Calculations with PBE in CP2K, one candidate at a time, should find which of 14 sheets that contain molybdenum has a work function of 7.82 eV within 0.07 eV.

Earlier calculations provide the following values of the mean nearest-neighbour distance for the candidates.

```
candidate	mean nearest-neighbour distance (Å)
VMoS4	2.3711
MoSe2	2.5531
ZrW2MoSe8	2.5696
TaMoSe2S2	2.4781
CoMoSe2S2	2.3560
Ta4MoS10	2.4544
WMoS4	2.4116
NbMoO4	2.0535
MoS2	2.4216
MoSnS4	2.4628
TiMoS4	2.4163
ReMoSe3S	2.4810
TaMoTe2S2	2.5678
ReMoSe2S2	2.4361
```

Among sheets that contain molybdenum, a larger mean nearest-neighbour distance mostly goes with a smaller work function, as earlier results show. The search uses this to choose its candidates.

The first candidate, MoSe2, gives 5.06 eV. This is too low, so the next candidate has a smaller mean nearest-neighbour distance: NbMoO4, with 2.0535 Å. It gives 7.78 eV. This value meets the target of 7.82 eV, so the search has found its crystal.